Calculations with PW91 in GPAW 26.7.0 were run on 10 crystals of space group C2/c that contain oxygen, one at a time, to find one whose band gap reached 5.2 eV within 0.1 eV. Structures used here came from an earlier relaxation with PBEsol. The mean atomic mass of each candidate was already known:

| candidate | mean atomic mass (u) |
|---|---|
| MgH2SO5 | 15.38 |
| MgTeH2O5 | 25.99 |
| Ga2Si2O7 | 27.96 |
| Al2Si2O7 | 20.19 |
| Pb2TeO5 | 77.75 |
| MgH2SeO5 | 20.59 |
| YTaO4 | 55.64 |
| SbO2 | 51.25 |
| FeHO2 | 22.21 |
| Ba2TeO5 | 60.28 |

Guide for the choice: in earlier results for crystals of space group C2/c that contain oxygen, those with a higher mean atomic mass mostly had a smaller band gap.

Run 1 was on Ba2TeO5. The band gap came to 2.5 eV. To bring the value up toward the target, a lower mean atomic mass was tried: MgTeH2O5, at 25.99 u, which gave 2.5 eV. Below target, so the search went to MgH2SO5, whose mean atomic mass of 15.38 u is lower. Result: 5.8 eV. A straight line through the last two results put the target at a mean atomic mass of about 17.31 u. Of those left, Al2Si2O7 came nearest (20.19 u) and gave 5.2 eV. Its result lay within the tolerance, so this was the crystal looked for. The search ended after four runs.